## A numerical search through arsenic-doped crystals for a wanted substitution energy

Which of 14 arsenic-doped crystals has a substitution energy of 2.6 eV, within 0.1 eV? I calculate the substitution energy candidate by candidate with PBE+D3(BJ) in the unnamed code.

Earlier calculations give the following change in volume per atom for the candidates.

| candidate | crystal structure | defect | change in volume (%) |
|---|---|---|---|
| VWO4 | P-6m2 | As-doped, cell of 24 atoms | 5.850 |
| ZrSnSe2S2 | P2/m | As-doped, cell of 24 atoms | -0.751 |
| GaIn7TeSe7 | P3m1 | As-doped, cell of 64 atoms | -0.330 |
| W2SeS3 | P-3m1 | As-doped, cell of 36 atoms | -0.709 |
| PtSnSe3S | P3m1 | As-doped, cell of 24 atoms | -1.817 |
| MoSe2 | R3m | As-doped, −0.75% biaxial strain in the (0001) plane, cell of 36 atoms | -1.851 |
| NbMoSe2S2 | P-6m2 | As-doped, cell of 24 atoms | -0.833 |
| NbWMo2S8 | Pm | As-doped, cell of 36 atoms | -0.455 |
| MoS2 | P6_3/mmc | As-doped, +0.75% biaxial strain in the (0001) plane, cell of 24 atoms | -1.275 |
| SiSeS | Pban | As-doped, cell of 48 atoms | -0.557 |
| WTe2 | Pmn2_1 | As-doped, cell of 24 atoms | -2.370 |
| NbMoS4 | Cm | As-doped, cell of 36 atoms | -0.109 |
| InSbTe2S | R3m | As-doped, cell of 35 atoms | -1.416 |
| Zr2Sn2Se5S3 | Cm | As-doped, cell of 24 atoms | -0.501 |

In earlier results for arsenic-doped crystals, the ones with a larger change in volume per atom have mostly shown a higher substitution energy. This guides which candidate I try next.

The first candidate is As-doped PtSnSe3S, which gives 0.4 eV.

Since the result falls short of the target, I choose As-doped NbMoS4, with a larger change in volume per atom of -0.109 %. It yields 1.9 eV.

Too low. The next candidate has a larger change in volume per atom: As-doped VWO4 (5.850 %). The result is 4.4 eV.

Outcome: no crystal found. The window for the change in volume per atom set by the results and the search rule runs from -0.109 % to 5.850 %, and I have no untried candidate inside it. Closest result: As-doped NbMoS4, 1.9 eV.